**Finding a crystal with a target surface energy among films that contain copper**

The task: find, among 10 films that contain copper, a crystal whose surface energy comes within 0.05 J/m² of 0.26 J/m². UPET computes one candidate after the other with PET-OMat-S+D3(BJ).

Earlier calculations already give the mean nearest-neighbour distance of each candidate, listed below.

| candidate | crystal structure | film | mean nearest-neighbour distance (Å) |
|---|---|---|---|
| Zn2CuAs2O8(001) | P-1 | 18.8 Å | 1.773 |
| CuCl(110) | zinc blende | 7.5 Å | 2.224 |
| CuInS2(110) | I-42d | 7.8 Å | 2.296 |
| InCuSe2(110) | I-42d | 4.2 Å | 2.454 |
| CuAuI2(11-20) | P3m1 | 4.4 Å | 2.553 |
| InCuO2(10-10) | R-3m | 5.7 Å | 1.874 |
| Cu2O(111) | Pn-3m | 7.3 Å | 1.840 |
| AlCuTe2(110) | I-42d | 8.5 Å | 2.550 |
| In2CuAuO4(010) | C2/m | 8.3 Å | 1.987 |
| AlGaCu2O4(11-20) | P-3m1 | 5.9 Å | 1.837 |

For films that contain copper, earlier results link the two properties in opposite directions: where the mean nearest-neighbour distance is larger, the surface energy is mostly lower. That pattern steers the search. InCuSe2(110) goes first, with a surface energy of 0.50 J/m². Too high. We turn to CuAuI2(11-20), whose mean nearest-neighbour distance is larger at 2.553 Å, and obtain 0.22 J/m². That matches the target of 0.26 J/m², and the search ends after two runs.